We ask at which strain along [0001] under uniaxial stress the mean nearest-neighbour distance of Zr4HfN5 (R-3m) reaches 2.2855 Å, within 0.0006 Å, and answer with PBE calculations in VASP 6.6.1. Runs are available at -1.5, 0, +1.5 and +3 % and at no other setting.

At 0 %, the first calculation yields 2.2815 Å. It is known that stretching a crystal usually moves its atoms apart. As the present result is too low, the search continues with +3 % and finds 2.2907 Å. Drawing a straight line through the last two results places the target near +1.3 %. We take +1.5 %, the nearest setting we can use, and obtain 2.2858 Å. This falls inside the tolerance, and no further run is needed.